### Finding the pressure that gives TaVSiC (R3m) a target lattice parameter a

At which pressure does the lattice parameter a of TaVSiC (R3m) come to 2.97 Å, within 0.01 Å? To answer this, PET-OMat-S calculations are run in UPET at several settings. No run can be made at settings other than 0, 5, 10 and 15 GPa.

A first run is made at 0 GPa. It gives 3.06 Å. So far the value is too high. It is known that pressure usually shortens the lattice parameters, and this points to 10 GPa as the next setting. The run there returns 3.00 Å.

From the last two runs, a linear estimate puts the target at about 15.0 GPa. The run is made at 15 GPa, the nearest available setting, and gives 2.97 Å. The search is complete after three runs, because this value is within the tolerance.